### On the pressure required for a given lattice parameter a of AgW (CsCl type)

Calculations with PBEsol, performed in VASP 6.6.1, are used to determine the pressure at which AgW (CsCl type) attains a lattice parameter a of 3.1362 Å, to within 0.0020 Å. The set of settings at which calculations were possible is limited to 0, 3, 6, 9 and 12 GPa.

The search begins at 12 GPa, where the value obtained is 3.1261 Å.

The search has so far produced a value that is too low. As pressure usually shortens the lattice parameters, the next run is made at 6 GPa, which returns 3.1496 Å.

On a linear estimate from the last two points, the target should be reached at roughly 9.4 GPa. At 9 GPa, the nearest setting available, the calculation gives 3.1375 Å.

This value meets the target of 3.1362 Å within the tolerance, so no further runs are required.

A summary of all runs, in the sequence in which they were made, is provided below.

| pressure (GPa) | a (Å) |
|---|---|
| 12 | 3.1261 |
| 6 | 3.1496 |
| 9 | 3.1375 |